Finding the strain along [0001] under uniaxial stress that gives TiSiC2 (P6_3mc) a target transverse strain

The task is to find the strain along [0001] under uniaxial stress at which TiSiC2 (P6_3mc) has a transverse strain of 0.44 %, to within 0.04 %. The transverse strain is calculated with PBEsol in VASP. Calculations can only be carried out at the following settings: -1.6, -0.8, +0.8 and +1.6 %.

The first run, at +0.8 %, gives -0.22 %.

The value so far is too low. Since a crystal that is stretched in one direction usually shrinks across it, the next setting to try is -1.6 %, which gives 0.45 %.

That result is close enough to 0.44 %, and the search stops after two runs.

An interpolation between the runs places exactly 0.44 % at about -1.564 %.